We want to find, among 11 crystals of space group I-4, one whose bulk modulus is 60.8 GPa to within 1.0 GPa. Each candidate is calculated in turn with HSE06 in VASP. We start from the mean nearest-neighbour distance of each candidate, which earlier calculations provide, as shown in the following table.

```
candidate,mean nearest-neighbour distance (Å)
Al2CuAuSe4,2.4321
Mg2SiSnAs4,2.4549
GaInCdSiAs4,2.4449
Cd2SiGeP4,2.3411
Mg2SiPbP4,2.3668
AlCdAgHgTe4,2.7071
CaMgInAgSe4,2.6250
Al2CuAgTe4,2.6460
Ga4Si2SeS,2.4126
Cd4TeSeS2,2.6060
Ga2CuAgSe4,2.4543
```

Earlier results for crystals of space group I-4 show that those with a larger mean nearest-neighbour distance mostly have a lower bulk modulus, and this guides which candidate to try next.

1. Starting with Cd2SiGeP4, the bulk modulus is 79.1 GPa.
2. The target lies below this value. The next crystal should have a larger mean nearest-neighbour distance, and Mg2SiSnAs4, at 2.4549 Å, is chosen. Its result is 59.9 GPa.

This is the crystal we were looking for, so the search ends here, after two runs.